Tuning the volume per atom of ZrHfSi2O8 (I-4) by adjusting the strain along [001] under uniaxial stress

The question here is at which strain along [001] under uniaxial stress the volume per atom of ZrHfSi2O8 (I-4) reaches 9.820 Å³, within 0.010 Å³. We answer it with PBEsol calculations in Quantum ESPRESSO. Only the settings -2, -1, 0, +1 and +2 % were available for the runs.

The initial setting is 0 %, and it gives 9.717 Å³.

With the value too low, the choice of the next setting follows from the fact that stretching a crystal usually gives it more volume. Accordingly, +2 % is tried next, and it yields 9.820 Å³.

Since this matches the target of 9.820 Å³ within the tolerance, no further runs are needed.